The goal is a minimum direct gap of 0.421 eV for GaInSe2 (I222), with a tolerance of 0.010 eV, and the setting we vary is the biaxial strain in the (001) plane. Each run is an r2SCAN calculation in GPAW. Runs exist for 0, +1.2, +2.4 and +3.6 %. Those are the only settings we can pick from.

We start at +2.4 % and get 0.335 eV. We're below the target, and from one run we can't see which way to go. The next run, at 0 %, gives 0.196 eV. If we draw a straight line through the last two runs, it reaches the target at about +3.9 %. The nearest setting we can use is +3.6 %, and that gives 0.419 eV. That is within the tolerance, so the search ends here, after three runs.